In this protocol the biaxial strain in the (0001) plane is varied until the band gap of ZnTe (wurtzite), calculated with PBE+D3(BJ) in Quantum ESPRESSO 7.5, matches 1.335 eV within 0.001 eV. Runs are available at -1.5, 0, +1.5 and +3 % and at no other setting.

Starting at −1.5 %, we obtain 1.338 eV.
With the first run placed at the outermost setting and its result above the target, every remaining candidate lies on one side. The next step is 0 %, and it gives 1.335 eV.
This lies within the tolerance around the target of 1.335 eV, so the search ends here after two runs.